### Locating a chosen band gap within crystals of three elements

Which of 9 crystals of three elements has a band gap of 3.509 eV, within 0.080 eV? To answer this, I calculated the band gap of one candidate after another with B3LYP in VASP 6.6.1. The crystal structures had been relaxed with PBE before these calculations.

The table below gives the known mean atomic mass for every candidate.

\begin{tabular}{lr}
\hline
candidate & mean atomic mass (u) \\
\hline
HfTiO4 (Pmma) & 48.39 \\
ScInN2 (Pna2\_1) & 46.95 \\
Hf3TiO8 (I-42m) & 59.28 \\
Ge2N2O (Cmc2\_1) & 37.85 \\
Zn4CdS5 (I-4m2) & 53.42 \\
Y2Si2O7 (C2/m) & 31.45 \\
ZnGeN2 (Pna2\_1) & 41.51 \\
InAgBr2 (P-3m1) & 95.62 \\
KNaSe (half-Heusler) & 47.02 \\
\hline
\end{tabular}

Earlier results for crystals of three elements show that those with a higher mean atomic mass mostly have a smaller band gap. I used this to guide the choice of the next candidate. Starting with KNaSe, I obtain 3.321 eV. The value is below the target. Moving to a lower mean atomic mass, I calculated ScInN2, whose mean atomic mass is 46.95 u, and found 3.488 eV. This crystal is therefore the one I was looking for.